The task was to set the biaxial strain in the (10-10) plane so that BeO (wurtzite) had a maximum zone-centre phonon frequency without LO shift of 841 cm⁻¹, within 1 cm⁻¹. Calculations with MACE-MPA-0 in MACE answered it. Runs were possible only at 0, +0.8, +1.6 and +2.4 %.

First we tried 0 %. That gave 853 cm⁻¹. The first run sat at the edge of the available settings, and its value came out too high. That left one side to search. +1.6 % came next and gave 845 cm⁻¹. From the last two runs, a straight line gave about +2.40 %. We took +2.4 %, the closest available. It gave 841 cm⁻¹. This was within the tolerance. The search stopped.